At which strain along [111] under uniaxial stress does the volume per atom of BeTe (zinc blende) reach 22.65 Å³, within 0.03 Å³? Calculations with PW91 in VASP 6.6.1 answer this. We are restricted to the settings -2, -1, 0, +1 and +2 %, since these are the only ones for which calculations can be run.

We begin at 0 % and obtain 22.79 Å³. The value so far is too high. Since stretching a crystal usually gives it more volume, the next setting lies on the side that corrects this, and it is -2 %. It gives 22.49 Å³. A straight line through the last two runs reaches the target at about -0.9 %. The nearest setting available is -1 %, which gives 22.64 Å³. This is close enough to the target, and no further run is needed.